On the choice of biaxial strain in the (0001) plane for a given volume per atom of Ti2TeSe3 (P3m1)

Calculations with PBE+D3(BJ), performed in GPAW 26.7.0, are used to determine the biaxial strain in the (0001) plane at which the volume per atom of Ti2TeSe3 (P3m1) equals 21.98 Å³ to within 0.03 Å³. Within this study, a crystal can be evaluated at -1, -0.5, 0, +0.5 and +1 % only.

A first calculation is made at 0 % and returns 22.20 Å³. So far the value is too high. It is known that stretching a crystal usually gives it more volume. The search therefore moves to -1 %, and the result is 21.97 Å³. This value satisfies the tolerance, and the search therefore ends.